Search among crystals that contain silicon for a crystal with a given minimum direct gap

We search 10 crystals that contain silicon for a minimum direct gap of 4.67 eV, within 0.20 eV, with one PBEsol calculation in the unnamed plane-wave code per candidate. The mean atomic mass of each candidate is already known:

| candidate | mean atomic mass (u) |
|---|---|
| HfSi4GeN8 (Pm) | 34 |
| LiSiBO4 (I-4) | 16 |
| MgTa2SiO8 (P2) | 45 |
| Si3Ge2PbN8 (Pm) | 39 |
| LaYSiGeO7 (P1) | 40 |
| SiSn (C2/m) | 73 |
| Si7Ge3 (Imm2) | 41 |
| ZrSi3O8 (P-4m2) | 25 |
| Si7Ge5 (P3m1) | 47 |
| SiGe (P6_3mc) | 50 |

The choice uses the trend found earlier for crystals that contain silicon: a higher mean atomic mass mostly comes with a smaller minimum direct gap. The search begins with Si3Ge2PbN8, with a minimum direct gap of 1.36 eV. A lower mean atomic mass should raise the result, so LiSiBO4 (16 u) is calculated next, giving 6.99 eV. The straight line through the last two results reaches the target near a mean atomic mass of 25 u. The nearest candidate left is ZrSi3O8 (25 u), with 4.81 eV. This is the crystal sought, and the search ends.